**Elastic constant C11 among crystals that contain carbon**

The task is to find a crystal with an elastic constant C11 of 349.37 GPa, within 6.00 GPa, among 10 crystals that contain carbon. The elastic constant C11 of each candidate is computed separately with PET-OMAD-S in UPET. The formation energy of each candidate is known from earlier calculations and is listed below.

| candidate | structure | formation energy (eV/atom) |
|---|---|---|
| MoSiC2 | R3m | 0.253 |
| TiB12C2 | R-3m | -0.067 |
| ZrHf3CN3 | R3m | -1.758 |
| V2SiC | P4/mmm | 0.151 |
| LaB2C2 | P4/mbm | -0.347 |
| Ti2MoCN2 | I4/mmm | -1.233 |
| Ba2Ag2TeC | P-6m2 | 0.027 |
| Ta2Nb4C3 | P-3m1 | -0.581 |
| TiSiC2 | P-4m2 | -0.044 |
| Ti2VC2N | P-3m1 | -1.189 |

Earlier results for crystals that contain carbon show that those with a higher formation energy mostly have a lower elastic constant C11. This guides the choice of the next candidate.

We begin with Ta2Nb4C3 and obtain 370.54 GPa.

The result exceeds the target. We therefore choose LaB2C2, whose formation energy is higher (-0.347 eV/atom), and obtain 399.84 GPa.

The result for LaB2C2 moved away from the target, against the rule of thumb. The formation energy is therefore not the only factor. The search continues. Since the value exceeds the target, the next candidate should have a higher formation energy. This is TiSiC2, at -0.044 eV/atom, which yields 346.82 GPa.

Since this agrees with the target 349.37 GPa, the crystal sought has been found.